### Crystals that contain silver screened for formation energy

The target is a formation energy of -0.230 eV/atom, within 0.030 eV/atom. The candidates are 11 crystals that contain silver. They are calculated one after the other with PBEsol in VASP 6.6.1. The following table gives the mean atomic mass, known in advance, for all candidates:

```
candidate	structure	mean atomic mass (u)
Co2AgPd	P2/m	83.0
GaFe2AgTe4	Aem2	100.0
Li2AgBi	Heusler	82.7
Al2NiCu4Ag	R3m	59.3
Ba3AgN	P6_3/mmc	106.8
Ag12W	Im-3	113.7
AgRu	WC type	104.5
GaNi3Ag3Bi	Pmm2	97.3
Zn2AlAgS4	I-42m	49.2
MgAg2SiTe4	Aem2	97.3
NbAg3Se4	Imm2	91.6
```

Among crystals that contain silver, those with a higher mean atomic mass mostly have a higher formation energy. We use this trend to choose the next candidate.

The search begins with Li2AgBi. The result is -0.356 eV/atom.

Too low. Next comes NbAg3Se4, whose mean atomic mass is higher at 91.6 u. Its result is -0.227 eV/atom.

That is within the tolerance. The answer is NbAg3Se4, with -0.227 eV/atom.